You wanted to know at which biaxial strain in the plane normal to [111] Sn (diamond) has a volume per atom of 35.77 Å³, to within 0.07 Å³. I ran r2SCAN in the unnamed plane-wave code at several settings to find out. Only 0, +0.42, +0.83, +1.25, +1.67, +2.08 and +2.5 % are available as settings for these runs.

First I tried 0 % and got 35.39 Å³. With the current value too low, and given that stretching a crystal usually gives it more volume, the sensible next step was +0.83 %. It produced 35.82 Å³. With that, the target of 35.77 Å³ is met within the tolerance, and the search is done.